Among 12 crystals that contain tin, which one comes to a formation energy of -1.63 eV/atom, within 0.08 eV/atom? To find out, SevenNet-0 calculations are run in SevenNet, one crystal at a time. The table below collects the mean nearest-neighbour distance for every candidate, as found in earlier calculations.

| candidate | structure | mean nearest-neighbour distance (Å) |
|---|---|---|
| EuSnAsN | P3m1 | 2.418 |
| KTiSn2O6 | Amm2 | 2.017 |
| ZrSn3O8 | I-42m | 2.047 |
| SnSiO4 | P-42_1m | 1.845 |
| NiCuPdSn | Pmmm | 2.674 |
| CuSn2O3 | Cmm2 | 2.047 |
| SiGe2SnO8 | P-1 | 1.862 |
| GeSn3O8 | P-4m2 | 2.009 |
| Zr2GeSnO8 | Pmm2 | 2.031 |
| Sn4Se3S5 | Cm | 2.643 |
| In2Sn2IBrO6 | Fmmm | 2.205 |
| Cu3Sn | P6_3/mmc | 2.641 |

Among crystals that contain tin, a larger mean nearest-neighbour distance has mostly gone with a higher formation energy in earlier results. The search uses this to pick candidates.

First calculated: SiGe2SnO8, giving -1.85 eV/atom. The result is too low. We move to a crystal with a larger mean nearest-neighbour distance, GeSn3O8 (2.009 Å), which gives -1.59 eV/atom. The result is within the tolerance. This is the crystal we were searching for.